**On the pressure required for a given volume per atom of NiPtSi2 (Pmn2_1)**

Calculations with PBEsol, performed in VASP, are used to determine the pressure at which NiPtSi2 (Pmn2_1) attains a volume per atom of 12.85 Å³, to within 0.04 Å³. The set of settings at which calculations were possible is limited to 0, 3, 6, 9 and 12 GPa.

At 6 GPa, the initial run yields 13.05 Å³. At this stage the result is too high. It is known that pressure lowers the volume per atom, and the search therefore moves to 9 GPa. This setting gives 12.87 Å³. The result is therefore within the tolerance, and the search concludes.